**A target density of states near the Fermi level among crystals that contain indium**

Using r2SCAN in VASP, we calculate the density of states near the Fermi level of 11 crystals that contain indium one at a time until one comes to 0.34 states/eV per atom, within 0.02 states/eV per atom.

For each candidate, the mean nearest-neighbour distance is available from previous calculations and is listed below.

| candidate | structure | mean nearest-neighbour distance (Å) |
|---|---|---|
| In3Cu4Sn | Pmm2 | 2.6223 |
| In2BiP | R3m | 2.6551 |
| Ga3InAsN3 | Amm2 | 2.0330 |
| InPb | CsCl type | 3.3494 |
| In2Cu | CdI2 type | 2.7118 |
| In2AsN | P3m1 | 2.2988 |
| In2NiCu4Ag | Pm | 2.5970 |
| La3In | Cu3Au type | 3.5899 |
| In3AgSe2N2 | P-4m2 | 2.3515 |
| In2BSb2P | I-4m2 | 2.4745 |
| In3Cu2Sn | Amm2 | 2.8251 |

Earlier results for crystals that contain indium show that those with a larger mean nearest-neighbour distance mostly have a higher density of states near the Fermi level, and we use this to guide the choice. Our first choice is In2BSb2P. Its density of states near the Fermi level is 0.05 states/eV per atom. That is too low, so next comes a crystal with a larger mean nearest-neighbour distance: In3Cu2Sn, whose mean nearest-neighbour distance is 2.8251 Å. It gives 0.36 states/eV per atom. This crystal meets the target of 0.34 states/eV per atom within the tolerance, which ends the search after two runs.